Finding a crystal with a given band gap among crystals that contain caesium

This search looks through 8 crystals that contain caesium for a band gap of 2.9 eV, within 0.1 eV. I ran PW91 calculations in VASP for one candidate after another. All structures used here had first been relaxed with PBE. For every candidate, the mean atomic mass was known beforehand. It is listed below.

```
candidate     structure  mean atomic mass (u)
Cs2InSbBrCl5       I4mm                  76.0
CsCdBr3        P6_3/mmc                  97.0
CsAgO            I4/mmm                  85.6
Cs2InBiBrCl5       I4mm                  84.7
Cs4HI2F            Cmmm                 100.7
Cs2CdMoF6         Fm-3m                  58.8
CsInSO             Pmm2                  73.9
Cs2TlMoF6         Fm-3m                  68.0
```

For crystals that contain caesium, earlier results show that a higher mean atomic mass mostly goes with a larger band gap, and I choose the next candidate on that basis.

I began with Cs2CdMoF6, whose band gap I calculated as 0.0 eV.

Since the value falls short of the target, I took CsCdBr3, whose mean atomic mass is higher at 97.0 u. The result was 2.9 eV.

This crystal is the one I was looking for.